Search over biaxial strain in the (001) plane for a chosen volume per atom of Mg4TeO7 (F-43m)

The question is which biaxial strain in the (001) plane brings the volume per atom of Mg4TeO7 (F-43m) to 13.2 Å³, within 0.1 Å³. Each run uses PET-OMat-S in UPET. The search is limited to runs at -3.6, -2.4, -1.2 and 0 %.

Run one: 0 %, with 13.6 Å³. Because stretching a crystal usually gives it more volume, a value that is too high points to -1.2 %. That setting gives 13.5 Å³.

Going further in the same direction, to -2.4 %, gives 13.4 Å³. Not far enough yet. Continuing to -3.6 % gives 13.2 Å³. That is close enough to 13.2 Å³, within tolerance, so no further run is made.